The aim is the thickness of a film with (110) faces at which AlN (zinc blende) has a band gap of 2.624 eV, to within 0.009 eV. Calculations use PBEsol in VASP 6.6.1. The available settings are 4.6, 9.3, 13.9 and 18.6 Å. No other setting can be run.

At 13.9 Å, the first calculation gives 2.643 eV. That lies above the target. To find the direction, a second run is made at 18.6 Å, and it gives 2.744 eV.

The last step went the wrong way, so 9.3 Å, on the other side, comes next. It gives 2.621 eV. Since the result is within the tolerance, the search ends.